Finding a target ionisation energy among films that contain gallium

The task is to find a crystal with an ionisation energy of 5.2 eV, within 0.1 eV. There are 11 films that contain gallium to choose from. We calculate them one by one with PBEsol in the unnamed code.

We already have the mean nearest-neighbour distance for all candidates from earlier calculations. They are listed below.

```
candidate	crystal structure	film	mean nearest-neighbour distance (Å)
Ga3As2P(11-20)	P3m1	5.9 Å	2.39
Ga3In2As5(11-20)	R3m	6.2 Å	2.48
Al4GaSbAs4(11-20)	R3m	6.1 Å	2.46
MgGaInO4(11-20)	R3m	6.7 Å	1.95
AlGa3P2N2(010)	Cm	5.3 Å	2.00
Ga2GeTe(110)	I-42d	4.2 Å	2.49
ScGa3C3(11-20)	P-6m2	6.9 Å	1.98
GaAlP2(11-20)	R3m	9.6 Å	2.34
TaGaO4(110)	I4_1/amd	4.5 Å	1.92
AlGa4SbAs4(010)	Cm	8.2 Å	2.46
Ga2In3As2P3(11-20)	R3m	4.1 Å	2.42
```

The mean nearest-neighbour distance helps us here. In earlier results for films that contain gallium, crystals with a larger mean nearest-neighbour distance mostly had a lower ionisation energy. We start with Ga2GeTe(110). The result is 5.0 eV. The result is too low. A crystal with a smaller mean nearest-neighbour distance should help. We choose Al4GaSbAs4(11-20), at 2.46 Å, and get 5.1 eV. This crystal meets the target of 5.2 eV. The search ends after two runs.